### Maximum zone-centre phonon frequency without LO shift of SiGe (wurtzite) as a function of strain along [11-20] under uniaxial stress

At which strain along [11-20] under uniaxial stress does SiGe (wurtzite) reach a maximum zone-centre phonon frequency without LO shift of 403.1 cm⁻¹, within 0.6 cm⁻¹? This is determined by calculations with PET-OMAD-S in UPET. The permitted settings are -2.4, -1.2, 0, +1.2 and +2.4 %. No other values can be requested.

The first run, at 0 %, gives 399.8 cm⁻¹.

Since the result falls short of the target and one run cannot show the trend, +1.2 % is tried next. Result: 397.0 cm⁻¹.

A linear estimate based on the last two runs gives -1.4 %. The closest available setting is -1.2 %. It yields 403.0 cm⁻¹.

This value meets the target within the tolerance, and the search is finished after three runs.